The question here is the biaxial strain in the plane normal to [001] at which the volume per atom of SnS (GeS type) comes to 23.99 Å³, within 0.06 Å³. It is answered by calculations with PBE+D3(BJ) in the unnamed code. Calculations can be done at -2.29, 0, +1.14 and +4.48 % and at no other setting.

The first value, obtained at 0 %, is 23.77 Å³. It is known that stretching a crystal usually gives it more volume. With the current value too low, the search continues at +4.48 %, which yields 24.70 Å³.

A straight line through the two latest results crosses the target near +1.1 %. The closest available setting is +1.14 %, and it yields 23.97 Å³. This is within the tolerance, and the search ends.